## Share of Ir replaced by Ag required for a given density of Ir (fcc)

This section determines the share of Ir replaced by Ag for which the density of Ir (fcc) is 18.899 g/cm³ within 0.600 g/cm³. All runs use TPSS in VASP. Runs are available at 0, 25, 75 and 100 % and at no intermediate or further settings.

The run at 75 % is the first and gives 13.185 g/cm³. The result is too low. A second run at 0 % is needed to see the direction of the change and gives 22.279 g/cm³. A straight line through the last two runs reaches the target at about 28 %. The nearest available setting is 25 %, which gives 19.050 g/cm³. Since this is close enough to 18.899 g/cm³, the search is complete.

The following table gives every run described above, in the order performed.

```
share replaced (%)  density (g/cm³)
75                           13.185
0                            22.279
25                           19.050
```